Among 10 crystals of space group P3m1, we look for one with a bulk modulus of 284.5 GPa within 9.0 GPa, calculating the bulk modulus with PBEsol in the unnamed code for one candidate at a time. The following table shows the mean nearest-neighbour distance of each candidate, taken from earlier calculations.

```
candidate   mean nearest-neighbour distance (Å)
Ge2Sn                                    2.5514
Ta2NbSiC4                                1.9988
VMo7C4                                   2.0716
Al2InBiAs2                               2.5642
In6AsP5                                  2.5505
HfNbCN                                   2.2213
In2TlP3                                  2.5543
TiTa3Al2C2                               2.3162
TaNb2WC2                                 2.1546
Cu2AgIr                                  2.5736
```

Among crystals of space group P3m1, a larger mean nearest-neighbour distance mostly goes with a lower bulk modulus, according to earlier results. The search uses this to pick the next candidate.

1. Our first calculation, for TiTa3Al2C2, gives a bulk modulus of 191.4 GPa.
2. Since the result is too low, the next candidate has a smaller mean nearest-neighbour distance. We choose VMo7C4 (2.0716 Å) and obtain 284.0 GPa.

The value lies within the tolerance, so this is the crystal in question and no further candidates need checking.